At what pressure does the band gap of KSbF6 (P4_2/mcm) equal 4.54 eV to within 0.01 eV? This is determined by WC calculations in SIESTA 5.4.2. The set of permitted settings is restricted to 0, 2.5, 5 and 10 GPa.

The first run, at 0 GPa, gives 4.45 eV. An extreme setting was used first and gave a value below the target. The search is thus confined to the settings on the opposite side, of which 5 GPa is taken next. It yields 4.54 eV. With this result the target of 4.54 eV is reached within the tolerance, and the search stops.